For MgCu2O4 (I4_1/a), we search for the pressure that gives a volume per atom of 9.76 Å³ within 0.02 Å³, using PBE in VASP 6.6.1. A run is possible at 0, 1.5, 3 and 6 GPa, and at no setting in between or beyond.

The search begins at 1.5 GPa, which gives 9.88 Å³. So far the result is too high. Because pressure lowers the volume per atom, the next run uses 6 GPa and obtains 9.57 Å³. From a linear estimate through the last two points, the target lies near 3.2 GPa. We take 3 GPa, the nearest setting, and get 9.77 Å³. With this result inside the tolerance, the search is complete.

All runs mentioned above appear in the table below, from first to last.

```
pressure (GPa)  volume per atom (Å³)
1.5                             9.88
6                               9.57
3                               9.77
```